At which biaxial strain in the (0001) plane does the volume per atom of Zn4S3O (P3m1) equal 17.4 Å³, within 0.1 Å³? PBE+D3(BJ) calculations in SIESTA 5.4.2 are used to answer this. Runs are available at -2, -1, 0, +1 and +2 % and at no intermediate or further settings.

A first run at -1 % results in 17.6 Å³. It is known that stretching a crystal usually gives it more volume. With the current value too high, this points to -2 % as the next setting. The run gave 17.4 Å³. This is sufficiently close to the target of 17.4 Å³, so the search ends after two runs.